For Cu3Ir (Cmmm), the pressure giving a lattice parameter a of 2.6599 Å, within 0.0010 Å, is located through PBEsol calculations in Quantum ESPRESSO. Calculations can be set up at 0, 4, 8 and 12 GPa and at no other settings.

The search begins at 8 GPa, with a result of 2.6426 Å. The value is too low. Since pressure usually shortens the lattice parameters, the next run uses 4 GPa, which gives 2.6524 Å. A linear estimate from the last two runs puts the target at about 0.9 GPa. The run at 0 GPa, the closest setting, gives 2.6597 Å. That meets the target within the tolerance. The search stops here after three runs.